**Which biaxial strain in the (001) plane gives LiIn2CuTe4 (I-4) the wanted density**

The question is at which biaxial strain in the (001) plane the density of LiIn2CuTe4 (I-4) reaches 5.296 g/cm³, within 0.006 g/cm³. I answered it with PET-MAD-S 1.6 calculations in UPET. The available settings for runs are 0, +1, +2 and +3 %, and no others.

The first run, at 0 %, gives 5.340 g/cm³.
The value so far is too high. Since stretching a crystal usually lowers its density, the next run was +2 %, which gave 5.259 g/cm³.
Drawing a straight line through the last two results puts the target near +1.1 %. I ran the nearest setting, +1 %, and got 5.299 g/cm³.
That is close enough to 5.296 g/cm³, so no further runs are needed.